## Which of the crystals that contain vanadium has the density we want

Let's search 9 crystals that contain vanadium for one whose density comes to 7.38 g/cm³, within 0.30 g/cm³, calculating one candidate at a time with r2SCAN in the unnamed code. The table gives the mean atomic mass for all the candidates, known beforehand.

| candidate | mean atomic mass (u) |
|---|---|
| TiVP4O14 (P1) | 22.33 |
| Hf3VN4 (Pmmm) | 80.31 |
| VWCN (R3m) | 65.20 |
| ZrVSi2 (P4/mmm) | 49.58 |
| V2Fe2BiSb (P-4m2) | 90.72 |
| VW2Si6 (C2/m) | 65.24 |
| V2Ni (antifluorite) | 53.53 |
| TiNbV2O8 (Cmmm) | 30.89 |
| Cs2V2I3Br3 (P-6m2) | 98.81 |

Because earlier results for crystals that contain vanadium show a higher mean atomic mass mostly paired with a higher density, the mean atomic mass guides which candidate to try.

The first candidate is ZrVSi2, and it gives 4.78 g/cm³. The result lies below the target. The next candidate therefore has a higher mean atomic mass, namely VWCN at 65.20 u, and gives 11.09 g/cm³. From a straight line through the last two results, we'd want a mean atomic mass around 56.02 u. That points to V2Ni (53.53 u), with a result of 6.25 g/cm³. Between 53.53 u and 65.20 u: that's the mean atomic mass the wanted crystal should have, judging by the results and the rule we followed. Unfortunately, none of the untried candidates has a mean atomic mass in that interval, so there's nothing left to pick. Of the three runs we made, the one that got nearest was for V2Ni, at 6.25 g/cm³.